Target: a mean nearest-neighbour distance of 1.828 Å for OsTcO6 (P4/mmm), within 0.002 Å. Setting to vary: pressure. Each value is calculated with PET-MAD-S 1.6 in UPET. Runs are possible only at 0, 4, 8 and 16 GPa.

Starting at 0 GPa gives 1.863 Å. So far the value is too high. Physics helps here: pressure usually brings the atoms closer together. The next run therefore uses 8 GPa and gives 1.844 Å. From the last two runs, a linear estimate gives about 14.7 GPa. The closest setting we can use is 16 GPa. This gives 1.828 Å. Close enough. The search stops after three runs.